We search 13 crystals of three elements for a band gap of 3.53 eV, with a tolerance of 0.20 eV. Candidates are calculated one by one using HSE06@PBE in GPAW. Structure relaxation was done separately, with r2SCAN, before these runs. The mean atomic mass of every candidate is already known and is listed below.

```json
[
  {"candidate": "PbZrO3", "structure": "Amm2", "mean atomic mass (u)": 69},
  {"candidate": "Zn3WN4", "structure": "Pmn2_1", "mean atomic mass (u)": 55},
  {"candidate": "Ga2PbTe4", "structure": "Cccm", "mean atomic mass (u)": 122},
  {"candidate": "Hf3SiO8", "structure": "P-43m", "mean atomic mass (u)": 58},
  {"candidate": "YAlO3", "structure": "Pnma", "mean atomic mass (u)": 33},
  {"candidate": "LuAlO3", "structure": "P6_3/mmc", "mean atomic mass (u)": 50},
  {"candidate": "CsSnF3", "structure": "R3c", "mean atomic mass (u)": 62},
  {"candidate": "GeSn3O8", "structure": "Immm", "mean atomic mass (u)": 46},
  {"candidate": "TaNb5O15", "structure": "P1", "mean atomic mass (u)": 42},
  {"candidate": "KNbO3", "structure": "cubic perovskite", "mean atomic mass (u)": 36},
  {"candidate": "ZnCdTe2", "structure": "Cm", "mean atomic mass (u)": 108},
  {"candidate": "CsPt2S3", "structure": "R-3m", "mean atomic mass (u)": 103},
  {"candidate": "TaNbO5", "structure": "Pmm2", "mean atomic mass (u)": 51}
]
```

Within crystals of three elements, earlier results show that the band gap is mostly smaller when the mean atomic mass is higher. Candidates are chosen with this in mind.

We start with CsSnF3 and obtain a band gap of 4.69 eV.

We need a lower value and therefore a higher mean atomic mass. The next candidate, PbZrO3 (69 u), yields 3.67 eV.

With this result the target of 3.53 eV is met, and the search among the crystals is complete.